At which biaxial strain in the (110) plane does the volume per atom of AlAs (zinc blende) come to 23.96 Å³, within 0.06 Å³? Calculations with PBE, run in GPAW, are used to answer this. The available settings are limited to -1.6, -0.8, 0, +0.8 and +1.6 %.

The first run is made at −1.6 %. Result: 23.07 Å³. So far the result is too low. It is known that stretching a crystal usually gives it more volume. The next setting was therefore −0.8 %, which gave 23.33 Å³. A linear estimate from the last two runs puts the target near +1.14 %. The closest setting available is +0.8 %, which gives 23.86 Å³. The last step went the right way, but not far enough. Further on, +1.6 % gives 24.14 Å³. No setting meets the target. The results for the neighbouring settings +0.8 % and +1.6 % bracket 23.96 Å³, yet both fall outside the tolerance. +0.8 % comes closest, at 23.86 Å³. A straight line between the two results reaches the target near +1.09 %.